Tuning the lattice parameter c of HfTi2NbSi4 (Pmmm) by pressure

Target: lattice parameter c of HfTi2NbSi4 (Pmmm) equal to 7.556 Å, tolerance 0.002 Å. Variable: pressure. Method: PBEsol. Program: VASP. Runs are available only at the following settings: 0, 2.5, 5 and 7.5 GPa.

Run 1, at 2.5 GPa: 7.569 Å.

Because pressure usually shortens the lattice parameters, and the value obtained so far is too high, the search moves to 5 GPa. This run gives 7.557 Å.

The search is terminated: the tolerance is satisfied after two runs.